**Finding the share of Sc replaced by Y that gives Sc2AsTe (R-3m) the density I want**

To find the share of Sc replaced by Y at which Sc2AsTe (R-3m) has a density of 6.086 g/cm³ (within 0.030 g/cm³), I ran a series of PBEsol calculations with the unnamed code. Keep in mind that the available settings are limited to 0, 33.3, 50, 83.3 and 100 %.

Starting at 50 %, the calculation yields 5.808 g/cm³. That is lower than wanted. To find out in which direction to move, a second run was done at 83.3 %, with the result 5.997 g/cm³. From a straight line through the last two runs, the target should be met at around 99 %. The closest setting is 100 %, and it gives 6.089 g/cm³. That meets the target within the tolerance, so we can stop here.

All of the runs mentioned so far are collected below, in the order in which they were made.

```
share replaced (%)  density (g/cm³)
50                            5.808
83.3                          5.997
100                           6.089
```